This section determines the biaxial strain in its plane that brings the density of states near the Fermi level of ReMoS4 (single layer) to 0.53 states/eV per atom within 0.01 states/eV per atom. The calculations use LDA in ABINIT. The geometries rest on r2SCAN, with which we relax each crystal before the calculations reported here. The setting must come from the list 0, +1.5, +3 and +4.5 %, as these are the only values at which a run is possible.

We begin at 0 % and obtain 0.59 states/eV per atom. With the first run at the outermost setting and its value too high, all remaining settings lie on a single side. The calculation therefore continues with +3 %, which yields 0.43 states/eV per atom. From a linear estimate through the last two points, the target lies at about +1.1 %. At +1.5 %, the closest available setting, the calculation gives 0.53 states/eV per atom. At +1.5 % the result, 0.53 states/eV per atom, matches 0.53 states/eV per atom within the tolerance. This ends the search.